**Matching a given density of states near the Fermi level among crystals of space group Cm**

This section searches 10 crystals of space group Cm for one whose density of states near the Fermi level is 0.648 states/eV per atom, within 0.020 states/eV per atom. Each candidate is calculated separately with PBEsol in VASP 6.6.1.

The candidates and their volumes per atom, taken from earlier calculations, are as follows.

```
candidate    volume per atom (Å³)
Fe2CoPtB2                   9.601
MgIn2As                    23.953
Al3Ga2As3N2                17.239
SiSnC                      16.577
Al3NiCu3                   12.371
LaScTi2O6                  11.948
Al4Co2Pt                   12.954
PtTeS                      21.342
Zr2Ta3NbN3                 13.826
AlInBSb3                   26.528
```

Previous results for crystals of space group Cm show volume per atom and density of states near the Fermi level varying in opposite directions in most cases, those with a larger volume per atom having a lower density of states near the Fermi level. This was used to direct the search. Starting with SiSnC, the calculated value is 0.267 states/eV per atom. To raise the result, a candidate with a smaller volume per atom is selected: Fe2CoPtB2 (9.601 Å³), giving 0.868 states/eV per atom. A linear estimate from the last two results places the target near a volume per atom of 12.155 Å³. The closest remaining candidate is LaScTi2O6 (11.948 Å³), which gives 0.367 states/eV per atom. Within the set of candidates, the search produced no match. According to the results and the rule governing the search, a volume per atom between 9.601 Å³ and 11.948 Å³ would be required. No untried candidate has a value in this interval. The result closest to it was 0.868 states/eV per atom, for Fe2CoPtB2.